Here we have 10 crystals that contain oxygen, and we want the one whose maximum zone-centre phonon frequency without LO shift is 802 cm⁻¹, give or take 10 cm⁻¹. The maximum zone-centre phonon frequency without LO shift of each candidate gets calculated with PBE+D3 in SIESTA 5.4.2, one after the other. So we start from what earlier calculations give for the mean nearest-neighbour distance of each candidate:

| candidate | structure | mean nearest-neighbour distance (Å) |
|---|---|---|
| LiAgO | I4/mmm | 1.981 |
| Sb2IBrO2 | P4mm | 2.622 |
| Bi2SeO2 | R-3m | 2.495 |
| SnO2 | rutile | 2.096 |
| LiInO2 | I4_1/amd | 2.201 |
| Bi2IBrO2 | P4mm | 2.690 |
| ZnO | wurtzite | 1.996 |
| SrMg2CO | P3m1 | 2.334 |
| MgZnCdO3 | P3m1 | 2.017 |
| GeO2 | rutile | 1.914 |

Here is what guides the choice: among crystals that contain oxygen, a larger mean nearest-neighbour distance mostly goes with a lower maximum zone-centre phonon frequency without LO shift, going by earlier results. First up is LiAgO, at 689 cm⁻¹. Below the target. Next is GeO2, whose mean nearest-neighbour distance is smaller at 1.914 Å, giving 796 cm⁻¹. Here we have it: this crystal is the one we wanted.